An elastic constant C44 of 30.20 GPa, within 1.00 GPa, is looked for among 11 crystals with the fluorite structure. Candidates are calculated singly with PBEsol in VASP 6.6.1. Values of mean nearest-neighbour distance, known for each candidate from previous calculations, are summarised in the following table.

```
candidate  mean nearest-neighbour distance (Å)
SrBr2                                    3.166
PbF2                                     2.552
CeO2                                     2.337
SrI2                                     3.424
CoAg2                                    2.554
CdF2                                     2.337
CaH2                                     2.324
PbBr2                                    3.149
SrCl2                                    2.995
SnF2                                     2.510
SrF2                                     2.497
```

Previous calculations on crystals with the fluorite structure mostly show a lower elastic constant C44 for those with a larger mean nearest-neighbour distance. The search was guided accordingly.

1. CdF2 is calculated first, and its elastic constant C44 comes out as 21.74 GPa.
2. With the result below the target, CaH2 is calculated next, as its mean nearest-neighbour distance of 2.324 Å is smaller. This yields 30.32 GPa.

Since the result lies within the tolerance of the target, the search among the crystals is ended here, after two runs.